This part of the data set records a search for the biaxial strain in the (001) plane that brings the density of La2ScInO6 (P2_1/c) to 6.74 g/cm³, to within 0.02 g/cm³, using calculations with PBEsol in the unnamed plane-wave code. Runs can be carried out at -2.4, -1.2, 0, +1.2 and +2.4 % and at no other settings.

A first calculation at +1.2 % returns 6.49 g/cm³. The result up to here was too low. Given that stretching a crystal usually lowers its density, the appropriate next setting was 0 %, and it gave 6.57 g/cm³.

From a straight line through the previous two points, the target should lie at about -2.5 %. The run at -2.4 %, the closest setting available, returns 6.73 g/cm³. The result falls within the tolerance around the target 6.74 g/cm³, which ended the search after three runs.